Locating a desired basal-plane product of resistivity and mean free path among crystals of space group P-3m1 that contain titanium

Which of 10 crystals of space group P-3m1 that contain titanium comes to a basal-plane product of resistivity and mean free path of 14.52 ×10⁻¹⁶ Ω m², within 0.30 ×10⁻¹⁶ Ω m²? Calculations with PBEsol in VASP, made one candidate at a time, answer this.

The Fermi velocity of each candidate is known from earlier calculations and is listed in the following table.

| candidate | mean Fermi velocity (×10⁵ m/s) |
|---|---|
| TiAgS2 | 3.357 |
| KTiS2 | 2.862 |
| TiCuS2 | 3.494 |
| LiTiS2 | 3.870 |
| TiAg | 2.435 |
| TiGe | 3.257 |
| ZrTi | 2.480 |
| LiTiSe2 | 3.490 |
| Ti2Mo | 2.774 |
| LiTiO2 | 4.453 |

Among crystals of space group P-3m1 that contain titanium, a higher Fermi velocity has mostly gone with a smaller basal-plane product of resistivity and mean free path in earlier results. This guided the choice of candidates.

A first calculation for LiTiO2 gave 7.66 ×10⁻¹⁶ Ω m². This is too low, so I turned to a crystal with a lower Fermi velocity: Ti2Mo, whose Fermi velocity is 2.774 ×10⁵ m/s. It gave 11.38 ×10⁻¹⁶ Ω m². To bring the value up, I chose TiAg, whose Fermi velocity is lower at 2.435 ×10⁵ m/s. Its result was 15.31 ×10⁻¹⁶ Ω m². I estimated the required Fermi velocity at about 2.503 ×10⁵ m/s with a straight line through the last two points. ZrTi, at 2.480 ×10⁵ m/s, was the closest match left and gave 14.32 ×10⁻¹⁶ Ω m². Its value matches the target of 14.52 ×10⁻¹⁶ Ω m² within the tolerance, so this is the crystal I was looking for.